A search among films that contain gallium for a target ionisation energy

The aim is to identify which of 8 films that contain gallium has an ionisation energy of 4.71 eV, to within 0.02 eV. The ionisation energy is calculated with PBEsol in GPAW 26.7.0, one candidate at a time. Earlier calculations provide the band gap for every candidate. These values are collected below.

```
candidate        crystal structure    film  band gap (eV)
AlGaBSb3(11-20)               P3m1   8.3 Å          0.433
GaInAsN(11-20)                P3m1   3.8 Å          1.950
GaIn2SbAs2(100)               Imm2   8.6 Å          0.948
Ga6SbAs5(10-10)               P31m  18.2 Å          0.702
Al2GaSb3(010)                   Cm  13.0 Å          0.543
GaInAs2(010)                    Cm   6.2 Å          0.274
Ga3SbAs2(11-20)               P3m1   8.3 Å          0.787
Ga2S3(010)                      Cc  12.8 Å          1.680
```

Among films that contain gallium, a larger band gap has generally been found to accompany a higher ionisation energy in earlier results. The selection of candidates is guided accordingly.

The search begins with GaInAsN(11-20), for which the calculation gives 5.30 eV.

Since the result exceeds the target, the next candidate is chosen with a smaller band gap. This is GaIn2SbAs2(100), with a band gap of 0.948 eV, and its calculation yields 4.87 eV.

Drawing a straight line through the two most recent results, the target corresponds to a band gap of roughly 0.575 eV. Among the candidates left, Al2GaSb3(010), with 0.543 eV, lies closest, and its calculation gives 4.76 eV.

Linear estimation from the two latest results indicates a band gap of about 0.359 eV. Of those remaining, AlGaBSb3(11-20) (0.433 eV) is the nearest, and it gives 4.72 eV.

As this value is within the tolerance of the target, the search is concluded, and this crystal is the one sought.